For ZnCu (CsCl type), the pressure is varied until the calculated maximum zone-centre phonon frequency without LO shift equals 222.2 cm⁻¹ within 1.0 cm⁻¹. All runs use PBEsol in Quantum ESPRESSO 7.5. Calculations are available only at the following settings: 0, 2.5, 5 and 10 GPa.

A first calculation at 0 GPa yields 213.8 cm⁻¹. With the first run at the limit of the range giving too low a value, the remaining settings all lie on one side of it. Of these, 5 GPa is taken next. The result is 228.9 cm⁻¹. The linear estimate based on the last two runs is approximately 2.8 GPa. The closest setting that can be used is 2.5 GPa, and it yields 221.5 cm⁻¹. The search ends at 2.5 GPa, where the value is 221.5 cm⁻¹, within the tolerance of the target.